Finding the strain along [001] under uniaxial stress that gives GaIn4P5 (Imm2) a chosen minimum direct gap

Our task is to find the strain along [001] under uniaxial stress for which the minimum direct gap of GaIn4P5 (Imm2) comes to 0.50 eV, allowing a deviation of 0.01 eV. The calculations are done with PBE in CP2K. The calculations can only be run at the following settings: -1.5, 0, +1.5 and +3 %.

The first run, at 0 %, gives 0.47 eV. This is too low, and a single run does not tell us which way to go. So we make a second run, at +1.5 %, which gives 0.41 eV.

That moved us away from the target. We therefore go to the other side, to -1.5 %, and get 0.50 eV. The value is within the tolerance, which completes the search after three runs.